Controlling the uniaxial stress of GeSn3Pb4 (P2) through the strain along [001] under uniaxial stress

The question addressed here was at which strain along [001] under uniaxial stress the uniaxial stress of GeSn3Pb4 (P2) would equal -0.600 GPa to within 0.060 GPa. It was answered with PBEsol calculations in GPAW 26.7.0. The grid of settings comprised -2, -1, +1 and +2 % only.

A first calculation was made at -1 % and gave -0.311 GPa. Because more stretching needs more tensile stress, and the result up to that point was too high, -2 % was chosen next. It gave -0.596 GPa. The result met the target of -0.600 GPa within the tolerance, so no further runs were made.